The candidates are 12 crystals that contain magnesium. The goal is an effective electron mass of 0.955 mₑ, within 0.020 mₑ. We calculate the effective electron mass of one candidate after another, with PBE in the unnamed code.

Earlier calculations provide the minimum direct gap. The table shows it for each candidate.

| candidate | structure | minimum direct gap (eV) |
|---|---|---|
| Mg3Zn4CdO8 | Pm | 1.236 |
| MgZn3Cd2O6 | P31m | 0.692 |
| MgZn5S6 | Cm | 2.203 |
| Mg2ZnCd3Se5S | P3m1 | 0.907 |
| MgZn3Cd2O6 | C2 | 0.559 |
| RbMg2AsSe | I-4m2 | 0.650 |
| Mg4Bi2O9 | P-3c1 | 1.234 |
| MgCd2O3 | P3m1 | 0.323 |
| Mg2ZrSiO6 | R3 | 4.712 |
| Mg3ZnHg2Se6 | P3m1 | 0.456 |
| Mg2ZnCdTe4 | Pm | 1.395 |
| MgBe3O4 | P3m1 | 4.685 |

We choose by minimum direct gap. For crystals that contain magnesium, a larger minimum direct gap has mostly gone with a larger effective electron mass.

First candidate: RbMg2AsSe. Result: 0.136 mₑ. This is too low, so we need a larger minimum direct gap. MgBe3O4 has 4.685 eV. Its result is 0.659 mₑ. The value is too low. A larger minimum direct gap should help, so we try Mg2ZrSiO6 (4.712 eV). It gives 0.950 mₑ. This crystal matches the target. The search ends.